The aim is to find the biaxial strain in the (0001) plane that brings the volume per atom of TaNbS4 (P-3m1) to 18.5 Å³ within 0.1 Å³. We calculate this with r2SCAN+D3(BJ) in the unnamed code. We compute this quantity only at -2, -1, 0, +1 and +2 %.

At 0 %, the calculation yields 19.2 Å³. The value so far is too high. Since stretching a crystal usually gives it more volume, the next run uses -1 %, which gives 18.9 Å³. A straight line through the last two runs reaches the target at about -2.3 %. The nearest available setting, -2 %, gives 18.5 Å³. We reach the target at -2 %, where the calculation gives 18.5 Å³.